A crystal with a set band gap, chosen from crystals that contain gallium

The band gap of 10 crystals that contain gallium is calculated one by one with BLYP in Quantum ESPRESSO until one comes within 0.06 eV of 0.24 eV. All structures used here had first been relaxed with PBEsol. The mean atomic mass of each candidate is already known and is listed below.

```
candidate           mean atomic mass (u)
GaAlAs2 (P3m1)                     61.64
Nb6AlGa (Pm-3)                     81.77
ScGaN2 (R-3m)                      35.67
Ga2O3 (R-3c)                       37.49
GaAs (zinc blende)                 72.32
Ga2SbAs (R3m)                      84.03
Al2Ga3InN6 (P3m1)                  38.50
GaIr3Ge2 (P6/mmm)                 131.94
GaSb (zinc blende)                 95.74
MnGa2Ru (P4/mmm)                   73.86
```

Since earlier results for crystals that contain gallium show that those with a higher mean atomic mass mostly have a smaller band gap, the mean atomic mass of each candidate offered a guide to where its band gap would lie. The first candidate is Al2Ga3InN6, and its band gap comes out as 1.15 eV. This is above the target, and GaAs is chosen next for its higher mean atomic mass of 72.32 u. It yields 0.21 eV. The crystal therefore meets the condition, and no further candidates need to be checked.